The question is which biaxial strain in the (11-20) plane gives Hf3Ru3As2P (P-6) a density of 11.91 g/cm³, within 0.04 g/cm³. It is answered by calculations with PBEsol, carried out in GPAW. Calculations are available only at the following settings: -3, -1.5, 0, +1.5 and +3 %.

The search begins at 0 %, which gives 12.14 g/cm³.

The next run uses +3 % and gives 11.73 g/cm³. This choice follows from the value so far being too high, since stretching a crystal usually lowers its density.

A linear estimate from the last two runs puts the target at about +1.7 %. The closest setting available is +1.5 %, and it gives 11.93 g/cm³.

This value is acceptable, being within the tolerance, and the search concludes with three runs in all.